The question is at which pressure the mean nearest-neighbour distance of AgSbPCl (Amm2) reaches 2.5790 Å, within 0.0020 Å. I answer it with LDA calculations in SIESTA. I can run the calculations at 0, 1.5, 3 and 4.5 GPa and at no other settings.

Starting at 0 GPa, I get a value of 2.5939 Å. The value so far is too high. Since pressure usually brings the atoms closer together, I move to 3 GPa, which gives 2.5660 Å. The linear estimate from the last two runs puts the target at about 1.6 GPa. At 1.5 GPa, the closest setting I can use, the value is 2.5789 Å. That result is close enough to 2.5790 Å, and the search ends after three runs.